Calculations with HSE06, performed with the unnamed plane-wave code, are used to establish at which strain along [1-100] under uniaxial stress the mean nearest-neighbour distance of Bi (R-3m) comes to 3.0496 Å within 0.0030 Å. The settings open to calculation are restricted to -1.5, 0, +1.5 and +3 %.

The starting point is 0 %, for which 3.0570 Å is found. Because the current result is too high and stretching a crystal usually moves its atoms apart, the search proceeds to −1.5 %. The value found there is 3.0424 Å. The target of 3.0496 Å lies between the results for the neighbouring settings −1.5 % and 0 %, but neither result falls within the tolerance. The closest is obtained at −1.5 %, with 3.0424 Å. A linear interpolation between the two results reaches the target at about −0.8 %.